This section asks which biaxial strain in the (001) plane gives Co4RuSi10 (I4/mmm) a mean nearest-neighbour distance of 2.3260 Å, within 0.0010 Å, and answers it with PET-OMat-S calculations in UPET. Calculations can be done at -2, -1, 0, +1 and +2 % and at no other setting.

A first calculation at 0 % yields 2.3306 Å.

It is known that stretching a crystal usually moves its atoms apart. With the current value too high, the search continues at -2 %, which yields 2.3232 Å.

A linear estimate from the last two runs puts the target at about -1.2 %. The nearest available setting, -1 %, gives 2.3262 Å.

With this value the target of 2.3260 Å is met, and no further run is needed.